**Minimum direct gap of CdTe (P3_121) as a function of strain along [0001] under uniaxial stress, and where it meets the target**

We want to know at which strain along [0001] under uniaxial stress the minimum direct gap of CdTe (P3_121) comes to 0.412 eV, give or take 0.008 eV. The calculations were done with LDA in SIESTA. Keep in mind that we can run it at -1.5, -1, -0.5 and 0 %, and at no other setting.

Starting at 0 %, the result was 0.478 eV. Next comes -0.5 %, with a result of 0.413 eV. The reason for this choice is that the first run, at an end of the available settings, gave a value that was too high, which leaves only one side open. That meets the target within the tolerance, so there was no need to go further. In all, the search used two runs.